For KLiSe (P4/nmm), which pressure gives a lattice parameter a of 4.42 Å, within 0.01 Å? We answer this with calculations in VASP 6.6.1, using SCAN. Runs are possible at 0, 1.5, 3 and 4.5 GPa and at no other settings.

The search starts at 3 GPa. The result there is 4.36 Å. The value so far is too low. Since pressure usually shortens the lattice parameters, the next setting to try is 1.5 GPa, which gives 4.42 Å. That is close enough to the target to count, and the search ends here.